**A crystal with a target maximum zone-centre phonon frequency without LO shift among crystals that contain magnesium**

Which of 13 crystals that contain magnesium has a maximum zone-centre phonon frequency without LO shift of 689.40 cm⁻¹, within 20.00 cm⁻¹? I worked through them one at a time with PBEsol calculations in VASP 6.6.1.

I collected the bulk modulus of the candidates from earlier calculations in this table:

<table>
<tr><th>candidate</th><th>structure</th><th>bulk modulus (GPa)</th></tr>
<tr><td>MgZnCd2Te4</td><td>P3m1</td><td>41.3</td></tr>
<tr><td>MgAl</td><td>P4/mmm</td><td>57.7</td></tr>
<tr><td>MgZnTeSe</td><td>R3m</td><td>48.5</td></tr>
<tr><td>MgZn5Te6</td><td>Pmm2</td><td>47.4</td></tr>
<tr><td>MgScHC</td><td>P4/mmm</td><td>120.9</td></tr>
<tr><td>MgCdSe2</td><td>I-42d</td><td>49.8</td></tr>
<tr><td>Mg4CdO5</td><td>Immm</td><td>155.3</td></tr>
<tr><td>MgHgSe2</td><td>P3m1</td><td>48.9</td></tr>
<tr><td>Mg2HfTiO6</td><td>R3</td><td>163.2</td></tr>
<tr><td>SrMg2ZnIn</td><td>I4mm</td><td>39.4</td></tr>
<tr><td>Mg3Zn2CdO6</td><td>P31m</td><td>125.9</td></tr>
<tr><td>MgZn4O5</td><td>I-4m2</td><td>140.0</td></tr>
<tr><td>MgCdTe2</td><td>P-4m2</td><td>38.7</td></tr>
</table>

I chose the next candidate using a trend from earlier results: for crystals that contain magnesium, a higher bulk modulus mostly means a higher maximum zone-centre phonon frequency without LO shift.

First I calculated SrMg2ZnIn and got 233.78 cm⁻¹.

The value is too low, so Mg3Zn2CdO6 is tried next for its higher bulk modulus of 125.9 GPa. It gives 547.91 cm⁻¹.

That is too low. The next candidate has a higher bulk modulus. It is Mg4CdO5, at 155.3 GPa, and it gives 607.25 cm⁻¹.

To bring the value up, Mg2HfTiO6 is chosen for its higher bulk modulus (163.2 GPa). Result: 684.99 cm⁻¹.

Mg2HfTiO6 comes out at 684.99 cm⁻¹, on target. In total I needed four runs.